This section describes a search: at which biaxial strain in the (001) plane does the volume per atom of ZrN (rock salt) come to 11.619 Å³, within 0.020 Å³? The calculations were done with r2SCAN, using the unnamed code. The choice is limited to -2.25, -1.5, -0.75 and 0 %. Runs at other settings are not possible.

The search begins at -0.75 %, with a result of 11.913 Å³.

The result so far is too high, and stretching a crystal usually gives it more volume. On that basis the search continues with -2.25 %, which returns 11.631 Å³.

That is close enough to the target of 11.619 Å³, and the search stops after two runs.